Among 10 crystals of space group C2/c, we look for one whose formation energy equals −0.9077 eV/atom within 0.1000 eV/atom. GPAW calculates the formation energy at the r2SCAN level for one candidate at a time. We have the mean atomic mass for all candidates in advance, as listed here.

| candidate | mean atomic mass (u) |
|---|---|
| TiGe2O6 | 32.12 |
| Na3BS3 | 25.14 |
| HfNb3N4 | 64.15 |
| LuYSi2O7 | 39.28 |
| AlCuAg2 | 76.57 |
| Ta2S5 | 74.60 |
| CsGaS2 | 66.69 |
| TiTaNbN3 | 60.62 |
| ScTaO4 | 48.32 |
| MgZnGe2O6 | 33.09 |

Earlier results for crystals of space group C2/c show that a higher mean atomic mass mostly goes with a higher formation energy. This guides the choice of the next candidate.

1. The search begins with MgZnGe2O6. Its formation energy comes out at −2.0287 eV/atom.
2. The result falls short of the target. We move to a higher mean atomic mass and take ScTaO4 (48.32 u), which yields −3.4293 eV/atom.
3. Contrary to the guiding rule, ScTaO4 lands further from the target. The mean atomic mass does not decide the outcome alone, and we go on. To raise the value, we pick a crystal with a higher mean atomic mass, Ta2S5 at 74.60 u. It gives −0.9584 eV/atom.

This crystal satisfies the target of −0.9077 eV/atom within the tolerance, and the search closes after three runs.